Calculations with PBE+D4 in CP2K 2026.2 are used to find the biaxial strain in the (010) plane at which the minimum optical phonon frequency of P (Cmce) comes to 100.8 cm⁻¹, allowing a deviation of 0.9 cm⁻¹. Calculations can be performed only at the following settings: 0, +0.8, +1.6 and +2.4 %.

At +2.4 %, the starting point, the result is 107.5 cm⁻¹. The next run uses +0.8 % and gives 94.6 cm⁻¹. It was chosen because the first run, at a setting at one end of the range, had given a value that was too high, which left only settings on one side.

A linear estimate from the last two results places the target near +1.57 %. The run is therefore made at +1.6 %, the closest setting available, and yields 101.4 cm⁻¹. The run at +1.6 %, giving 101.4 cm⁻¹, satisfies the target of 100.8 cm⁻¹. In all, three runs were made.